For Li3NbS4 (P-43m), the question is which share of S replaced by Te gives a longitudinal speed of sound of 2.65 km/s, within 0.06 km/s. Calculations with PET-OMAD-S, run in UPET, are used to answer it. Calculations are available only at the following settings: 0, 25, 50 and 75 %.

The search starts at 75 %, and the value there is 2.08 km/s.

Run one used an extreme setting and fell short of the target. With only one direction left to try, 50 % came next and gave 2.32 km/s.

A linear estimate from the last two results puts the target near 16 %. We run the closest available setting, 25 %, and obtain 2.61 km/s.

The value is within the tolerance, which completes the search after three runs.